The biaxial strain in the (001) plane is varied until the calculated volume per atom of Ta3NbO10 (Pm) comes within 0.080 Å³ of 17.150 Å³. All runs use LDA in the unnamed plane-wave code. Results may be obtained at 0, +1.2, +2.4 and +3.6 %, but not at intermediate or other settings.

A first calculation at +2.4 % gives a value of 17.381 Å³. At this stage the result was too high. It is known that stretching a crystal usually gives it more volume. Accordingly, the search moved to +1.2 %, where the calculated value was 16.968 Å³. No available setting met the tolerance. The target of 17.150 Å³ lies between the results for the neighbouring settings +1.2 % and +2.4 %, but neither falls within the tolerance. The closer of the two is +1.2 %, with 16.968 Å³. Linear interpolation between the two results places the target at about +1.7 %.